### Finding a given mean nearest-neighbour distance among crystals that contain iridium

Calculations with MACE-MPA-0 in MACE are used, one candidate at a time, to find which of 12 crystals that contain iridium reaches a mean nearest-neighbour distance of 2.78 Å, allowing 0.02 Å. The candidates are listed below together with their known mean atomic mass.

```
candidate,structure,mean atomic mass (u)
La2AgIrSb2,R3m,136.91
RhIrSb2Se2,P2_1,116.10
PtIrSi,Pm,138.46
NdAuIrSi3,P-6m2,102.95
LiAgIr2O6,R3,59.52
AgIr,R-3m,150.05
NiIrGe,Amm2,107.85
TiIr2W,P4/mmm,154.04
SrIrPb2O6,Fm-3m,79.02
LaIr3,R-3m,178.89
Ir5Sn7,I4mm,149.34
Co2Ni2IrSi10,R3m,47.22
```

Earlier results for crystals that contain iridium show that those with a higher mean atomic mass mostly have a larger mean nearest-neighbour distance, and this guides the choice of candidates.

1. First to be calculated is AgIr, which comes out at 2.75 Å.
2. To bring the result up, a crystal with a higher mean atomic mass is needed, and TiIr2W, with a mean atomic mass of 154.04 u, gives 2.74 Å.
3. The rule of thumb fails for TiIr2W, whose result lies further from the target than before. Evidently the mean atomic mass is not the only factor, and the search proceeds. To bring the result up, a crystal with a higher mean atomic mass is needed, and LaIr3, with a mean atomic mass of 178.89 u, gives 2.77 Å.

The value is close enough to the target of 2.78 Å, so the search ends with this crystal.